At which biaxial strain in the (10-10) plane does the volume per atom of Sb (R-3m) come to 29.2 Å³, within 0.1 Å³? Calculations with PBEsol in VASP answer the question. A run is possible at -2.25, -1.5, -0.75 and 0 %, and at no setting in between or beyond.

At 0 %, the first calculation yields 29.8 Å³. Because the value is too high and stretching a crystal usually gives it more volume, the search chooses −1.5 % next. That run returns 29.3 Å³. That meets the target: at −1.5 %, the result is 29.3 Å³.